For MgMn6Sn6 (P6/mmm), we vary the share of Sn replaced by Ge and calculate the net spin moment per atom with LDA in CP2K until it meets 1.014 μB, within 0.010 μB. All calculations use structures relaxed beforehand with r2SCAN. We can run calculations only at 0, 16.7, 50, 83.3 and 100 %.

The first run, at 16.7 %, gives 1.389 μB.

This is too high, and one run does not show which way to move, so the second run goes to 0 %. It gives 1.411 μB.

Reversing the direction, we try 83.3 % and get 1.019 μB.

This value falls within the tolerance, and the search concludes.